Finding the pressure that gives Zn3HgS4 (Pm) a chosen mean nearest-neighbour distance

Our goal: tune the pressure until the mean nearest-neighbour distance of Zn3HgS4 (Pm) comes to 2.2994 Å, to within 0.0030 Å. Each run is a PBEsol calculation done in GPAW. Keep in mind that runs are possible only at 0, 1.5, 3, 4.5 and 6 GPa, and at no other setting.

Starting at 0 GPa, we get 2.3418 Å.

Here the physics tells us where to go: pressure usually brings the atoms closer together. Our value is too high, so we step to 1.5 GPa and get 2.3270 Å.

The linear estimate from the last two runs is about 4.3 GPa. We take 4.5 GPa, the nearest setting we have, which gives 2.3006 Å.

This is close enough to 2.2994 Å, and we can stop after three runs.